Which of 13 crystals of four elements has a density of 7.35 g/cm³, within 0.30 g/cm³? We calculate the density for one candidate at a time, with MACE-MPA-0 in MACE. The known values of the mean atomic mass are these:

| candidate | mean atomic mass (u) |
|---|---|
| YTaNi2Sn2 (R3m) | 104.1 |
| ZrHfTiS6 (P3m1) | 56.7 |
| LaMgAlO4 (Aem2) | 36.3 |
| Zn2GaAgS4 (I-42m) | 54.6 |
| Ta3Nb2VN3 (Cm) | 91.3 |
| CrW2CN2 (Imm2) | 76.6 |
| Ba2CeZrO6 (P4/mmm) | 60.2 |
| TiSiN2O (Cm) | 24.0 |
| ZnCdHg2S4 (Cm) | 88.4 |
| TaNb3P3C (R3m) | 70.6 |
| AlFeBi2O6 (R3) | 59.7 |
| FeCo2NiPd4 (Pm) | 82.3 |
| Ba2TaInO6 (P4/mmm) | 66.6 |

Earlier results for crystals of four elements show a pattern. Those with a higher mean atomic mass mostly have a higher density. We use this to choose the next candidate.

The first candidate is Zn2GaAgS4. Its density comes out as 4.27 g/cm³. This is too low. So we pick a crystal with a higher mean atomic mass: FeCo2NiPd4, with 82.3 u. It gives 10.06 g/cm³. The straight line through the last two results reaches the target at a mean atomic mass of about 69.3 u, and TaNb3P3C (70.6 u) is closest among those left. It gives 7.85 g/cm³. A linear estimate through the two most recent results gives a mean atomic mass of about 68.0 u. Of the candidates still available, Ba2TaInO6 lies nearest at 66.6 u, and its result is 7.41 g/cm³. With this crystal the search is complete.